Finding the strain along [100] under uniaxial stress that gives BaSrTi2O6 (P4/mmm) a chosen uniaxial stress

For BaSrTi2O6 (P4/mmm), I searched for the strain along [100] under uniaxial stress that gives a uniaxial stress of -3.9 GPa within 0.7 GPa, using calculations with r2SCAN in the unnamed code. Runs were possible only at -2.4, -1.2, +1.2 and +2.4 %, so I had to choose from these values.

I began with a run at +2.4 %, which gave 6.9 GPa. Because more stretching needs more tensile stress, and my value was too high, I tried -1.2 % next and obtained -3.7 GPa. Because this result is within the tolerance of the target, I did not need any further runs.